A value of the share of As replaced by P is looked for at which the volume per atom of AlInBiAs (R3m) lies within 0.1 Å³ of 29.7 Å³. The calculations are done in the unnamed plane-wave code with r2SCAN+rVV10. It should be kept in mind that runs are possible at 0, 33.3, 66.7 and 100 % and at no other settings.

A value of 29.4 Å³ is found in the first run, which is made at 33.3 %.

So far the value is too low. One run is not enough to show which way to go, so the calculation is repeated at 0 %, giving 29.9 Å³.

No available setting gives a result within the tolerance. The target, 29.7 Å³, falls between the results of 0 % and 33.3 %, which are adjacent settings. Of these, 0 % comes closest, with 29.9 Å³. If a straight line is drawn between the two results, it meets the target at roughly 13 %.